Pressure required for a target minimum direct gap in Al2Ga2Se3S (P3m1)

Calculations with PBEsol+D3 in SIESTA 5.4.2 were used to find the pressure at which the minimum direct gap of Al2Ga2Se3S (P3m1) came to 1.453 eV, to within 0.010 eV. Runs were available for 0, 1, 2, 3 and 4 GPa, and only for these.

Starting at 3 GPa, the calculation returned 1.515 eV. A second run was made at 4 GPa, because the value was too high and one run did not show the direction. This run gave 1.581 eV. From the last two runs, a linear estimate placed the target near 2.1 GPa. Since 2 GPa was the closest available setting, it was used, giving 1.456 eV. Since this met the target within the tolerance, the search was complete after three runs.